At what strain along [11-20] under uniaxial stress does the volume per atom of WS2 (R3m) reach 16.772 Å³, within 0.020 Å³? Calculations with GFN1-xTB in tblite answer this. The choice of settings is fixed. Calculations can be done at -1.6, -0.8, 0, +0.8 and +1.6 %, and at no other values.

The search begins at 0 %, with a result of 16.944 Å³. We know that stretching a crystal usually gives it more volume. The current value is too high. This points to -0.8 % as the next setting. The result is 16.859 Å³. Next comes a linear estimate. The last two runs point to about -1.62 %. At -1.6 %, the closest setting, the result is 16.768 Å³. This is close enough to 16.772 Å³. The answer is -1.6 %, with 16.768 Å³, after three runs.